Which of 13 crystals of three elements has a minimum direct gap of 1.616 eV, within 0.070 eV? The minimum direct gap is calculated with MS2 in GPAW, one candidate at a time. Structures had been relaxed with rev-vdW-DF2 before these calculations.

Known mean atomic mass of the candidates:

```
candidate  structure  mean atomic mass (u)
Zr2SeS3         P3m1                    60
MoTeSe        P6_3mc                   101
NiPS3           C2/m                    37
SnPbO2        Cmc2_1                    89
Mn4Te3Se        P4mm                    85
PbTiO3          P4mm                    61
Ge2Sb2Te5      P-3m1                   114
MoTeSe          P3m1                   101
WMoO6           Amm2                    47
GeSnO2        Cmc2_1                    56
GePbO2        P4/nmm                    78
PbZrO3          P4mm                    69
GeSnS2        Pmc2_1                    64
```

Among crystals of three elements, those with a higher mean atomic mass have mostly had a smaller minimum direct gap in earlier results, and the choice of candidates follows this.

First candidate: MoTeSe (P3m1), giving 0.709 eV. The result is too low, so PbZrO3 follows, with a lower mean atomic mass of 69 u. It yields 2.627 eV. A straight line through the last two results puts the target at a mean atomic mass of about 86 u. Of those left, Mn4Te3Se comes nearest (85 u) and gives 1.012 eV. A linear estimate from the last two results places the target near a mean atomic mass of 79 u. The closest remaining candidate is GePbO2, at 78 u, giving 1.594 eV. The value falls inside the tolerance, so the search stops with this crystal.